The task is to find the biaxial strain in the (0001) plane at which B2PN (R3m) has a maximum zone-centre phonon frequency without LO shift of 960.6 cm⁻¹, within 1.0 cm⁻¹. The runs use GFN1-xTB in tblite. At settings other than -1.5, -0.75, 0, +0.75 and +1.5 %, no runs are possible.

The first run, at 0 %, gives 953.3 cm⁻¹. The result lies below the target. To find the direction, a second run is made at -1.5 %: 968.5 cm⁻¹. Drawing a straight line through the last two results puts the target at about -0.72 %, so -0.75 % is run next and gives 960.8 cm⁻¹. This meets the target: -0.75 % gives 960.8 cm⁻¹, after three runs.

Listed below, in order of execution, are the runs described so far.

```json
[
  {"strain (%)": 0, "max. phonon at Γ, no LO shift (cm⁻¹)": 953.3},
  {"strain (%)": -1.5, "max. phonon at Γ, no LO shift (cm⁻¹)": 968.5},
  {"strain (%)": -0.75, "max. phonon at Γ, no LO shift (cm⁻¹)": 960.8}
]
```